Which of 9 crystals that contain tungsten has a density of states near the Fermi level of 0.40 states/eV per atom, within 0.02 states/eV per atom? I worked through them one at a time with r2SCAN calculations in the unnamed plane-wave code. The structures were relaxed beforehand with PBEsol, not with the method used for these values. Here are the candidates with their known mean atomic mass:

| candidate | structure | mean atomic mass (u) |
|---|---|---|
| YbHfWO6 | P4mm | 70.2 |
| ReW3 | P2/m | 184.4 |
| ZrWN | P4/nmm | 96.4 |
| CoW | R-3m | 121.4 |
| NbW2Si6 | C222 | 69.9 |
| NbW2SiGe5 | Cm | 94.6 |
| PdPtW | Imm2 | 161.8 |
| TaWO4 | Cmmm | 71.5 |
| WMo4C5 | Amm2 | 62.8 |

In earlier results for crystals that contain tungsten, the ones with a higher mean atomic mass mostly had a higher density of states near the Fermi level, which is what I used here.

I began with ZrWN. Its density of states near the Fermi level comes out at 0.84 states/eV per atom.

This is too high, so a crystal with a lower mean atomic mass is next: WMo4C5, with 62.8 u. It gives 0.19 states/eV per atom.

Linearly, the last two results point to a mean atomic mass of about 73.7 u. The nearest remaining crystal is TaWO4 with 71.5 u. It comes out at 0.40 states/eV per atom.

So this is the crystal I was looking for.